## Screening of crystals that contain arsenic for a target band gap

Among 10 crystals that contain arsenic, a crystal with a band gap of 1.66 eV ± 0.06 eV is sought. Candidates are calculated one by one with r2SCAN+rVV10 in VASP. The calculations used structures previously relaxed with PBE. Each candidate is listed with its mean atomic mass, which is already known.

| candidate | structure | mean atomic mass (u) |
|---|---|---|
| Al2AsN | R3m | 35.72 |
| GaIn2AsP2 | Cm | 72.71 |
| GaIn2As2N | I-4m2 | 77.20 |
| Mg3SbAs | Pmm2 | 53.92 |
| Nb4AsP3 | P1 | 67.43 |
| In3SbAsP | Imm2 | 95.35 |
| Al4AsP3 | Amm2 | 34.47 |
| In4CdAs4S | R3m | 90.34 |
| BiAsO4 | Cmcm | 57.98 |
| GaSb2AsP2 | Cm | 75.02 |

Among crystals that contain arsenic, a higher mean atomic mass mostly goes with a smaller band gap, according to earlier results. The choice of the next candidate follows this trend. First, In4CdAs4S is calculated, giving 0.00 eV. Too low. Moving to a lower mean atomic mass, Mg3SbAs (53.92 u) is calculated next and gives 0.81 eV. Below target, so the next choice is Al4AsP3, with a lower mean atomic mass of 34.47 u. It yields 1.62 eV. This meets the target within the tolerance, and the search among the crystals ends here.